### A beginner's guide to choosing among crystals of four elements by formation energy

Our question: among 11 crystals of four elements, which one has a formation energy of -2.4212 eV/atom, to within 0.1000 eV/atom? Each candidate is calculated separately with r2SCAN in the unnamed plane-wave code.

Each candidate's mean atomic mass is known in advance and appears in the table.

```
candidate   structure  mean atomic mass (u)
Sr2Ca2As2O       Imm2                  60.2
MgNbAl2O6         R32                  26.7
ZrTa2SiC4        P3m1                  66.2
Ca2ZrSnO6       Fm-3m                  38.6
SrNb2PbO6       I-42m                  57.7
ZnSnSbAs          R3m                  95.2
HfTaMoC3         Imm2                  81.9
Y2BeAs2Te       P-6m2                  77.4
ScInW2O8        P-3m1                  54.6
ZnCu2GeTe4      I-42m                  96.9
YNbBe2Ge2       P-3m1                  57.5
```

Earlier results tell us something helpful about crystals of four elements: those with a higher mean atomic mass mostly have a higher formation energy. We let this guide the search.

1. The first candidate is YNbBe2Ge2, and its formation energy comes out as -0.5396 eV/atom.
2. The result is above the target. Following the rule of thumb, we move to a lower mean atomic mass and choose MgNbAl2O6 (26.7 u), which gives -2.8483 eV/atom.
3. From a linear estimate through the last two points, the target lay near a mean atomic mass of 32.4 u. The nearest candidate left was Ca2ZrSnO6, with 38.6 u. Its result was -2.8887 eV/atom.
4. The result for Ca2ZrSnO6 moved away from the target, against the rule of thumb. So the mean atomic mass is not all that counts, and we go on with the search. Since the value falls short, we look for a higher mean atomic mass. ScInW2O8 has 54.6 u, and its result is -2.4598 eV/atom.

We are now close enough to the target of -2.4212 eV/atom, and this crystal is the one we wanted.